The aim is to find the biaxial strain in the (001) plane at which NaLiCl2 (P4/mmm) has a mean nearest-neighbour distance of 2.5928 Å, to within 0.0080 Å. Each run uses PET-MAD-S 1.6 in UPET. The accessible settings are limited to -4.5, -3, -1.5 and 0 %.

At 0 %, the starting point, the result is 2.6968 Å. It is established that stretching a crystal usually moves its atoms apart. With the value so far too high, the search continues at −1.5 %. The result is 2.6574 Å. A linear estimate from the last two results puts the target near −4.0 %. The closest setting available, −4.5 %, gives 2.5765 Å. Since the target falls between the values at −4.5 % and −1.5 %, −3 % is tried next. It gives 2.6169 Å. The results for −4.5 % and −3 %, two neighbouring settings, enclose the target of 2.5928 Å, yet neither is within the tolerance. No setting is found. The best available is −4.5 %, with 2.5765 Å. Linear interpolation between the two suggests about −3.9 %.